The question addressed was at which pressure the mean nearest-neighbour distance of InAs (wurtzite) attains 2.6280 Å, within 0.0020 Å. It was answered by r2SCAN calculations performed with the unnamed code. No runs can be carried out except at 0, 1, 2 and 3 GPa.

The search was started at 0 GPa. The result was 2.6435 Å. So far the result is too high. It is known that pressure usually brings the atoms closer together. Accordingly, 1 GPa is chosen as the next setting, and 2.6288 Å is obtained. The target of 2.6280 Å is thus met within the tolerance, and the search is ended after two runs.